# Finding the right number of layers for a chosen band gap in BN (P-6m2)

The task is to find the number of layers at which BN (P-6m2) has a band gap of 4.23 eV, within 0.02 eV, using PBEsol calculations in PySCF 2.15.1. Structural relaxation was done beforehand, with rVV10. The search is confined to 1, 2, 3 and 4 layers, as these are the only settings at which runs can be made.

The search opens at 3 layers, with a result of 4.31 eV.

That is too high, and one run does not show which way to go, so a second run is made at 2 layers. It gives 4.37 eV.

The last step went the wrong way, so the next run is on the other side, at 4 layers. It gives 4.23 eV.

That is within the tolerance, so the search ends after three runs.